Which pressure gives CdCu2SiTe4 (I-42m) a minimum optical phonon frequency of 24 cm⁻¹? The tolerance is 3 cm⁻¹. Runs with PBEsol in VASP settle this. Only the settings 0, 2, 4 and 8 GPa are available for runs.

A first calculation at 4 GPa yields 33 cm⁻¹.
This is too high. One run does not show which way to go. A second run at 2 GPa gives 36 cm⁻¹.
A straight line through the two latest points reaches the target at roughly 10.0 GPa. The setting 8 GPa comes closest. The run there gives 17 cm⁻¹.
No available setting meets the target of 24 cm⁻¹. The two neighbouring settings 4 GPa and 8 GPa bracket it. Both results fall outside the tolerance. The nearest is 8 GPa, which gives 17 cm⁻¹. Linear interpolation puts the target near 6.2 GPa.